Which of 10 crystals that contain phosphorus has a shear modulus of 23.9 GPa, within 1.0 GPa? The shear modulus is calculated with PET-MAD-S 1.6+D3(BJ) in UPET 0.3.1 for one candidate at a time. The mean nearest-neighbour distance of every candidate is known from previous calculations and is collected in the following table.

| candidate | structure | mean nearest-neighbour distance (Å) |
|---|---|---|
| In3CuP2Te2 | P-4m2 | 2.5553 |
| Al2PN | Pmc2_1 | 2.0244 |
| In10SbAsP8 | Pm | 2.5562 |
| In4SbAsP2 | P-4m2 | 2.6042 |
| Al4GaP5 | Imm2 | 2.3568 |
| In5As3P2 | Imm2 | 2.5717 |
| Al2In2SbP3 | Amm2 | 2.4583 |
| In6Sb2As3P | Pmm2 | 2.6602 |
| LiHgP | half-Heusler | 2.6240 |
| Ga6In6Sb9As2P | P1 | 2.5731 |

Since earlier results for crystals that contain phosphorus mostly pair a larger mean nearest-neighbour distance with a lower shear modulus, the candidates are chosen accordingly.

First, Al4GaP5 is calculated. Its shear modulus comes out as 48.6 GPa.

The value exceeds the target, so the search moves to a larger mean nearest-neighbour distance, taking In6Sb2As3P (2.6602 Å). Its result is 24.4 GPa.

This crystal meets the target, and the search ends after two runs.